A crystal with an ionisation energy of 6.7 eV within 0.1 eV is sought among 10 films that contain magnesium. The calculations, performed one candidate at a time, employ HSE06 in VASP. The crystal structures were relaxed beforehand with r2SCAN.

Previously calculated values of the band gap are available for all candidates and are reported in the table that follows.

| candidate | crystal structure | film | band gap (eV) |
|---|---|---|---|
| Mg2Cd3Te5(11-20) | R3m | 9.2 Å | 2.6 |
| Mg2TaN3(010) | C2/m | 9.2 Å | 1.5 |
| MgSe(11-20) | – | 8 Å, Se at the surface | 3.9 |
| MgSc2GeO6(010) | P2_1/c | 5.3 Å | 4.9 |
| CaMg2Sb2(10-11) | P-3m1 | 7.1 Å | 1.7 |
| MgZn2Se3(11-20) | P3m1 | 4.1 Å | 3.5 |
| MgO(11-20) | wurtzite | 6.6 Å | 4.6 |
| MgZnCd3Te5(11-20) | R3m | 9.0 Å | 2.4 |
| Mg5ZnO6(010) | Cmmm | 6.3 Å | 3.8 |
| Mg2Si(110) | antifluorite | 4.5 Å | 1.1 |

As earlier results for films that contain magnesium show, candidates whose band gap is larger usually have an ionisation energy that is higher as well. The search is steered by this trend.

1. The search starts with MgZn2Se3(11-20), which gives 6.5 eV.
2. This result is too low, so a crystal with a larger band gap is chosen next: Mg5ZnO6(010), with a band gap of 3.8 eV. It gives 5.5 eV.
3. The result for Mg5ZnO6(010) moved away from the target, contrary to the rule of thumb, indicating that the band gap is not the only factor. The search continues. With the result too low, MgSc2GeO6(010) is selected for its larger band gap (4.9 eV). Its calculated value is 7.4 eV.
4. The linear estimate based on the preceding two results gives a band gap of roughly 4.5 eV. We therefore calculate MgO(11-20) (4.6 eV), the closest remaining candidate, and obtain 6.7 eV.

Accordingly, this is the crystal in question, and the search ends here.